At which biaxial strain in the (100) plane does the strain normal to the plane of Al2In2SbAs2P (Pm) reach -2.12 %, within 0.20 %? Calculations with PBE in VASP answer this. Only the settings -2, -1, +1 and +2 % are available for calculation.

We start at +1 % and obtain -1.01 %.

So far the result is too high, and physics points the way: a crystal that is stretched in a plane usually gets thinner across it. The search therefore tries +2 % and obtains -2.03 %.

That meets the target of -2.12 % within the tolerance, so no further runs are needed.